## Crystals of four elements with a specified maximum zone-centre phonon frequency without LO shift

The task is to find, among 11 crystals of four elements, one with a maximum zone-centre phonon frequency without LO shift within 20 cm⁻¹ of 179 cm⁻¹. Each candidate requires a separate PET-OMAD-S calculation in UPET 0.3.1. The table lists the bulk modulus of each candidate as obtained in earlier calculations.

```
candidate    structure  bulk modulus (GPa)
Mg3ZnSi2O8        R-3m              183.01
Al3GaSb2As2       Fmm2               56.71
ZrTaWC3           P3m1              293.78
Ta2W3C2N3         P3m1              352.97
NaLiLa2Se4      P4/mmm               46.41
In3BiTe4Se2       Imm2               47.21
YSc6InN8          Cmmm              192.36
HfTiTa2Si8          Pm              148.06
K5PS4Cl2          Amm2               14.51
AlGa2InAs4       P-4m2               61.74
Ti3Nb2CN4          R3m              271.89
```

Among crystals of four elements, a higher bulk modulus has in earlier results mostly gone with a higher maximum zone-centre phonon frequency without LO shift. The choice of candidates follows this rule.

1. The first run, on AlGa2InAs4, yields 359 cm⁻¹.
2. Too high. Next: NaLiLa2Se4, with a lower bulk modulus (46.41 GPa). Result: 170 cm⁻¹.

This is the crystal sought. The search is complete after two runs.